At which biaxial strain in the (001) plane does the mean nearest-neighbour distance of BaSrTi2O6 (Pmm2) reach 2.040 Å, to within 0.001 Å? Calculations with r2SCAN in the unnamed code can answer that. The calculations can only be run at a fixed set of settings: -2.4, -1.2, +1.2 and +2.4 %.

Starting at −1.2 %, the calculation gives 2.058 Å. The result so far is too high, and physics points the way: stretching a crystal usually moves its atoms apart. Moving accordingly to −2.4 % gives 2.041 Å. That meets the target: at −2.4 %, the value is 2.041 Å, after two runs in all.